Finding the pressure that gives GaAlSb2 (P-4m2) the wanted minimum optical phonon frequency

We need the pressure that brings the minimum optical phonon frequency of GaAlSb2 (P-4m2) to 33 cm⁻¹, within 2 cm⁻¹. Runs are made with PET-OMAD-S+D3(BJ) in UPET. The calculations cover 0, 2, 4 and 6 GPa. No other settings are available.

The first run is at 0 GPa. It gives 56 cm⁻¹. Too high on the first run, which used an end setting. The remaining settings all lie on one side. Next: 4 GPa. Result: 39 cm⁻¹.

A straight line through the last two runs reaches the target at about 5.4 GPa. The nearest available setting is 6 GPa. It gives 29 cm⁻¹. No available setting hits the target. 33 cm⁻¹ lies between the results of the adjacent settings 4 GPa and 6 GPa, and both are outside the tolerance. The nearer one is 6 GPa, at 29 cm⁻¹. A linear estimate places the target at about 5.2 GPa.